For 11 crystals that contain platinum, the density is computed candidate by candidate with PBE in CP2K 2026.2 until one reaches 9.591 g/cm³ within 0.400 g/cm³. The candidates and their known mean atomic mass:

```
candidate	structure	mean atomic mass (u)
BaPtF6	R-3	55.80
YPtSb	half-Heusler	135.25
PtMo3	Cu3Au type	120.73
AlPt	CsCl type	111.03
Hf4CdPt	C2/m	170.24
Au2PtIr	P-6m2	195.31
LuPtSn	P-62m	162.92
PtAs2	Pa-3	114.97
Pt2Si3	P6_3/mmc	94.88
Co2PdPt	C2/m	104.84
AuPt	CsCl type	196.03
```

For crystals that contain platinum, a higher density is mostly found together with a higher mean atomic mass, according to earlier results. Candidates are chosen accordingly.

The search starts with Hf4CdPt: 13.663 g/cm³. The next candidate, PtMo3, has a lower mean atomic mass of 120.73 u, chosen because the last result was too high. Its result is 12.739 g/cm³. Since the result is too high, the next candidate has a lower mean atomic mass. Pt2Si3, with 94.88 u, gives 9.681 g/cm³. This crystal meets the criterion. The search ends after three runs.